Calculations with PBE in CP2K 2026.2 determine which biaxial strain in the (001) plane brings the minimum direct gap of ZrTiO4 (I-4m2) to 2.533 eV, within 0.009 eV. The settings at which a run can be performed are -1, 0, +1 and +2 %, and no intermediate values are available.

Run 1 is made at 0 %. Result: 2.458 eV.

This is below the target. One run does not show which direction raises the value, so a second run is made at −1 %. It gives 2.528 eV.

This meets the target of 2.533 eV within the tolerance, and the search is complete after two runs.